# Finding a crystal with a set formation energy among crystals that contain zirconium

One of 10 crystals that contain zirconium is wanted whose formation energy is -0.3573 eV/atom within 0.0500 eV/atom. The formation energy comes from PBEsol runs in Quantum ESPRESSO, one crystal per run. Earlier calculations give the following volumes per atom for the candidates.

```
candidate       structure  volume per atom (Å³)
ZrTaN                P31m                14.193
ZrTiO4                 Pc                10.837
Zr2Ga              I4/mcm                19.662
ZrTi2CN2             I4mm                10.477
ZrNiGe       half-Heusler                16.406
ZrTi2NbSi8           Amm2                14.669
Zr2Hf2CN2           I-4m2                13.582
ZrTiTaAl5          P4/mmm                16.510
ZrTiSi2            Pmc2_1                15.994
Zr2HfTiNbN5          Imm2                10.989
```

Among crystals that contain zirconium, a larger volume per atom has mostly gone with a higher formation energy in earlier results, and the search uses this.

Zr2Hf2CN2 comes first and gives -1.3916 eV/atom.

Since that is too low, ZrTiTaAl5, with a larger volume per atom of 16.510 Å³, is next. Result: -0.3731 eV/atom.

That is the crystal sought. Search complete after two runs.